### Au (fcc): tuning the shortest interatomic distance through the biaxial strain in the plane normal to [111]

We seek the biaxial strain in the plane normal to [111] at which Au (fcc) has a shortest interatomic distance of 2.893 Å. A deviation of 0.002 Å is accepted. The shortest interatomic distance is calculated with r2SCAN, using the unnamed plane-wave code. Calculations are available only at the following settings: 0, +0.42, +0.83, +1.25, +1.67, +2.08 and +2.5 %.

The first setting is 0 %. It gives 2.916 Å. The value from the first run is too high. That run used the outermost setting, so nothing lies further in that direction. We therefore turn to +1.25 %, and obtain 2.892 Å. The target of 2.893 Å is thus met. The search required two runs.